Calculations with HSE06@PBE, done in GPAW, are used to find the strain along [0001] under uniaxial stress at which the band gap of GaP (wurtzite) comes to 2.087 eV, within a tolerance of 0.010 eV. All geometries had been relaxed with PBEsol prior to the calculations reported here. For reference, the available settings are -2.4, -1.6, -0.8 and 0 %, and no others.

The search starts at 0 %, with a result of 2.162 eV. A value above the target at the outermost setting leaves settings on one side only. The next, −1.6 %, yields 2.000 eV.

The last two points define a straight line that meets the target at about −0.74 %. At −0.8 %, the closest available setting, the value is 2.083 eV. This lies within the tolerance, so the search ends after three runs.